## Searching over the strain along [111] under uniaxial stress for a target volume per atom in BP (zinc blende)

For BP (zinc blende), which strain along [111] under uniaxial stress gives a volume per atom of 11.28 Å³, to within 0.02 Å³? Calculations with PBEsol, run in VASP 6.6.1, will tell us. The runs are restricted to -4.5, -3, -1.5 and 0 %, and no other settings can be used.

At 0 %, the first calculation gives 11.55 Å³.

Our value is too high. It is known that stretching a crystal usually gives it more volume, so the search continues with -3 %. This gives 11.28 Å³. That is within the tolerance, so the search finishes after two runs.